We want to find the strain along [100] under uniaxial stress at which TiNbMo2 (Imm2) has a Fermi velocity of 4.368 ×10⁵ m/s, to within 0.010 ×10⁵ m/s. The calculations use PBEsol in Elk 10.4.9. The geometries come from an earlier relaxation with r2SCAN. Only the settings -1.6, -0.8, 0, +0.8 and +1.6 % can actually be computed here.

The first run, at +0.8 %, gives 4.164 ×10⁵ m/s. This lies below the target. To see which way the value moves, we run at -0.8 % as well and get 4.268 ×10⁵ m/s. Drawing a straight line through the last two results, we expect the target at about -2.34 %. At -1.6 %, the nearest setting we can use, the result is 4.361 ×10⁵ m/s. This lands close enough to 4.368 ×10⁵ m/s, and we stop.